Which of 10 crystals that contain boron has an elastic constant C11 of 467.6 GPa, within 20.0 GPa? Candidates are calculated one at a time with LDA in GPAW 26.7.0. Earlier calculations provide the mean nearest-neighbour distance for every candidate. The following table collects these values.

```
candidate,structure,mean nearest-neighbour distance (Å)
Al2BAs2P,I-4m2,2.241
B2PN,P3m1,1.677
LuB2,P6/mmm,2.086
AlGaBAs3,P3m1,2.249
ScB2C2,P4/mbm,1.691
AlBAs2,R3m,2.162
TaB2,P6/mmm,1.981
BPSe4,I-4,2.071
InBSb2,P-4m2,2.433
AlBP2,R3m,2.063
```

Earlier results are available for crystals that contain boron. They show that the elastic constant C11 mostly falls as the mean nearest-neighbour distance rises, so a larger mean nearest-neighbour distance points to a lower elastic constant C11. This guides the selection.

The first candidate is InBSb2, with an elastic constant C11 of 102.3 GPa.

Since the value is too low, AlBP2 is taken next for its smaller mean nearest-neighbour distance of 2.063 Å. The result is 205.7 GPa.

The value lies below the target. The next choice is B2PN, with a smaller mean nearest-neighbour distance of 1.677 Å. It gives 475.3 GPa.

This crystal meets the target within the tolerance. The search is complete.